## Which of the crystals of four elements has the wanted density

Which of 10 crystals of four elements has a density of 6.21 g/cm³, within 0.10 g/cm³? To find out, the density is calculated with SevenNet-l3i5 in SevenNet for one candidate at a time.

For every candidate we already know the mean atomic mass, as given in the following table.

| candidate | structure | mean atomic mass (u) |
|---|---|---|
| La6ZnPbC2 | P4/mmm | 113.0 |
| CaCdS2O8 | Amm2 | 28.7 |
| Li16Nb2N8O | R-3 | 15.7 |
| La3LuZr4O14 | R-3m | 53.7 |
| TaNbAg2O6 | R3 | 58.6 |
| LaSc2AlO6 | P3m1 | 35.2 |
| LaAl2SbO6 | I-42m | 41.1 |
| La2AlBiO6 | R-3 | 61.0 |
| ZrHfSi2O8 | I-4m2 | 37.8 |
| HfTi3S4O4 | Cmmm | 42.9 |

The search is guided by a trend seen in earlier results for crystals of four elements, namely that those with a higher mean atomic mass mostly also have a higher density. Our first calculation is for ZrHfSi2O8, and the result is 5.63 g/cm³. This is too low, so the next candidate should have a higher mean atomic mass. We take HfTi3S4O4, with a mean atomic mass of 42.9 u, and obtain 4.69 g/cm³. Contrary to the rule of thumb, HfTi3S4O4 takes us further from the target. The mean atomic mass evidently does not decide the matter alone, and we continue. To raise the value, the next candidate is La2AlBiO6, with a higher mean atomic mass, namely 61.0 u. Its result is 7.18 g/cm³. Drawing a straight line through the last two results, we expect the target near a mean atomic mass of 53.9 u. The closest remaining candidate is La3LuZr4O14 (53.7 u), which yields 6.24 g/cm³. The result agrees with the target within the tolerance, so the search ends with this crystal.